### Finding the strain along [100] under uniaxial stress at which ZrHfTi2Si4Ge4 (C2) reaches a target transverse strain

We want a transverse strain of -0.386 % for ZrHfTi2Si4Ge4 (C2), within 0.040 %. The setting to change is the strain along [100] under uniaxial stress. All runs are PBEsol calculations in GPAW 26.7.0. The choice is limited to -2.4, -1.2, +1.2 and +2.4 %. A run at a setting in between is not possible.

The first run, at +1.2 %, gives -0.205 %. The last run gives a value that is too high. The next setting follows from the fact that a crystal that is stretched in one direction usually shrinks across it. It is +2.4 %, and it gives -0.368 %. That is close enough. +2.4 % gives -0.368 %, which matches the target of -0.386 %.